**Searching crystals of space group Amm2 for a given density**

Question: which of 13 crystals of space group Amm2 has a density of 7.869 g/cm³, within 0.200 g/cm³? The density is calculated with r2SCAN in the unnamed code, one candidate at a time.

For all candidates, the mean atomic mass is already available:

| candidate | mean atomic mass (u) |
|---|---|
| V6BC3 | 35 |
| TaNb2P3 | 77 |
| CdHg3SeS3 | 111 |
| V3Rh5 | 83 |
| AlIn3P2N2 | 58 |
| Ba2HfTiO6 | 60 |
| Ga3InAs4 | 78 |
| Ga4Ag3 | 86 |
| NbPb2BiO6 | 81 |
| Ba2TiSnO6 | 54 |
| La2Pd4As3P | 96 |
| Ti5VO10 | 28 |
| Si5C | 25 |

The choice uses a trend from earlier results for crystals of space group Amm2: where the mean atomic mass is higher, the density is mostly higher.

The search starts with Si5C, which gives 2.527 g/cm³. The result is below the target. A higher mean atomic mass is needed, so La2Pd4As3P (96 u) comes next and gives 8.332 g/cm³. A straight line through the last two results puts the target at a mean atomic mass of about 90 u. Of those left, Ga4Ag3 (86 u) is nearest and gives 8.083 g/cm³. The last two results give a linear estimate of about 77 u for the mean atomic mass. Among the rest, TaNb2P3 (77 u) is nearest. It gives 7.981 g/cm³. This is the crystal sought, and the search stops here after four runs.